**Finding the strain along [110] under uniaxial stress that gives Al4Ni3Pt (P4/mmm) its wanted volume per atom**

At which strain along [110] under uniaxial stress does the volume per atom of Al4Ni3Pt (P4/mmm) reach 12.724 Å³, within 0.004 Å³? Calculations with SevenNet-0 in SevenNet answer this. Only the settings -4.5, -3, -1.5 and 0 % are available for a run, and the search stays within them.

The first run, at -3 %, gives 12.663 Å³.

So far the value is too low. We know that stretching a crystal usually gives it more volume. This points to -1.5 % as the next setting, and it yields 12.691 Å³.

The last two runs, joined by a straight line, point to about +0.3 %. At 0 %, the nearest available setting, we find 12.726 Å³.

The search ends here, since the result matches 12.724 Å³ within the tolerance.